For Lu4Ti3O12 (R-3), I searched for the pressure that sets its lattice parameter a to 5.3398 Å, within 0.0040 Å, using rev-vdW-DF2 in CP2K 2026.2. The settings available to me were limited to 0, 4, 8 and 16 GPa.

The first calculation, at 0 GPa, comes out at 5.3818 Å. So far the value was too high. It is well established that pressure usually shortens the lattice parameters, so the next setting to try was 4 GPa, and it gave 5.3608 Å. The linear estimate from the last two runs is about 8.0 GPa. The nearest setting I can use is 8 GPa, which gives 5.3396 Å. Since this is within the tolerance, there was no need for another run.